Solving for the pressure at which Co2Ir (P3m1) reaches a target lattice parameter c

The question is at which pressure the lattice parameter c of Co2Ir (P3m1) reaches 12.20 Å. A tolerance of 0.01 Å is allowed. Calculations with PBE in VASP answer it. We can run the calculation at 0, 1.5, 3 and 6 GPa, and at no other setting.

The search begins at 0 GPa. This gives 12.29 Å. The value so far is too high. We know that pressure usually shortens the lattice parameters. The next setting is therefore 3 GPa. It gives 12.23 Å.

The direction was right, the step too short. We go on to 6 GPa. The value is 12.18 Å. The settings 3 GPa and 6 GPa are neighbours. The target 12.20 Å lies between their results. Neither result is within the tolerance. The closest is 6 GPa, with 12.18 Å. A straight line between the two results reaches the target at about 4.8 GPa.

Each run described above appears once in the next table. The rows follow the order of the calculations.

| pressure (GPa) | c (Å) |
|---|---|
| 0 | 12.29 |
| 3 | 12.23 |
| 6 | 12.18 |